Calculations with SevenNet-0 in SevenNet serve to find the strain along [001] under uniaxial stress at which the density of SrHfZn2 (P4/mmm) equals 7.083 g/cm³ within 0.004 g/cm³. No settings other than -2, -1, 0, +1 and +2 % were accessible to the calculations.

A first calculation at +2 % gives 7.057 g/cm³. The value so far is too low. Since stretching a crystal usually lowers its density, the next setting is 0 %, which gives 7.104 g/cm³. A straight line through the last two runs reaches the target at about +0.9 %. The nearest available setting, +1 %, gives 7.081 g/cm³. This lies within the tolerance, and the search ends after three runs.